There are 10 candidates, all crystals that contain sulfur. The goal is a volume per atom of 26.36 Å³, with a tolerance of 0.70 Å³. Calculations use PBE in the unnamed plane-wave code, one crystal at a time. For every candidate, the mean atomic mass is already known:

| candidate | structure | mean atomic mass (u) |
|---|---|---|
| MgZn3Se3S | P3m1 | 61.18 |
| Sn3SeS2 | P-3m1 | 83.20 |
| BeS3 | Cu3Au type | 26.30 |
| TaAgS2 | P6/mmm | 88.23 |
| Ga3S2 | I4/mmm | 54.66 |
| BiS | P6/mmm | 120.52 |
| Hf2SeS3 | P6/mmm | 88.69 |
| MgSI | P4/mmm | 61.09 |
| BeS2 | I-42d | 24.38 |
| Be6S | I4/mmm | 12.30 |

Among crystals that contain sulfur, a higher mean atomic mass mostly goes with a larger volume per atom. Earlier results show this. The choice of candidate follows it.

First up: MgZn3Se3S, with a calculated volume per atom of 23.49 Å³. The result is too low. Next is Sn3SeS2, with a higher mean atomic mass (83.20 u). It gives 25.88 Å³. The result matches 26.36 Å³. This crystal is the answer.